I searched for the biaxial strain in the (100) plane at which the band gap of MgSiN2 (Pna2_1) comes to 4.29 eV, with a tolerance of 0.01 eV, running PBEsol in Quantum ESPRESSO. For this I'm restricted to runs at -3, -2, -1 and 0 %.

At 0 % the first calculation gives 4.07 eV.

A run at one limit of the range gave a value that is too low. The search can only move inward from there. Next comes -1 %, with a result of 4.16 eV.

From a linear estimate on the last two runs, the target should be at about -2.4 %. I went with -2 %, the nearest option, and it gives 4.23 eV.

A straight line through the last two runs reaches the target at about -2.9 %. The nearest setting I can use is -3 %, which gives 4.29 eV.

That falls inside the tolerance, and the search took four runs in total.